### Mean nearest-neighbour distance among crystals of space group Pm that contain silver

The search looked for a mean nearest-neighbour distance of 2.6193 Å, within 0.0200 Å, among 9 crystals of space group Pm that contain silver. Each candidate was calculated in turn in VASP at the r2SCAN level.

For all candidates, the mean atomic mass was known beforehand:

```
candidate    mean atomic mass (u)
In5Ag2Au3                  138.07
Al2Ni2CuAg5                 77.42
Ag6AsPSe8                   86.56
In5AgAu4                   146.98
Ag6AsPTe8                  110.87
Cu3Ag9Sn4                  102.27
Ag6AsPS8                    63.10
Cu2AgSn                     88.42
InAg3Au2Sn2                133.72
```

Among crystals of space group Pm that contain silver, a higher mean atomic mass had mostly gone with a larger mean nearest-neighbour distance in earlier results. The choice was guided by this.

The search began with Ag6AsPSe8, which gave 2.4122 Å. The result was too low, so a crystal with a higher mean atomic mass was taken next: Ag6AsPTe8, whose mean atomic mass is 110.87 u. It gave 2.6318 Å. This crystal matched the target of 2.6193 Å, and the search was ended after two runs.